Ti2CS (P6_3/mmc): the pressure that gives a chosen lattice parameter a

At which pressure does the lattice parameter a of Ti2CS (P6_3/mmc) reach 3.190 Å, within 0.002 Å? Calculations with PBE in Quantum ESPRESSO answer this. Calculations can be done at 0, 2, 4 and 8 GPa and at no other setting.

The first run, at 0 GPa, gives 3.203 Å. It is known that pressure usually shortens the lattice parameters. With the current value too high, the search continues at 2 GPa, which yields 3.191 Å. The result lies close enough to 3.190 Å, so the search stops after two runs.